### Which uniaxial strain along x gives BN (P6_3/mmc) the volume per atom we want

The question is at which uniaxial strain along x the volume per atom of BN (P6_3/mmc) reaches 8.89 Å³, within 0.01 Å³. I answered it with PBE+D3(BJ) calculations in the unnamed code. I can only run it at -3, -2.4, -1.8, -1.2, -0.6 and 0 %.

I started at 0 %. That gives 9.00 Å³.

Right now the value is too high. Since stretching a crystal usually gives it more volume, I moved to -1.2 %. The value there is 8.89 Å³. This is close enough to 8.89 Å³. The search ends after two runs.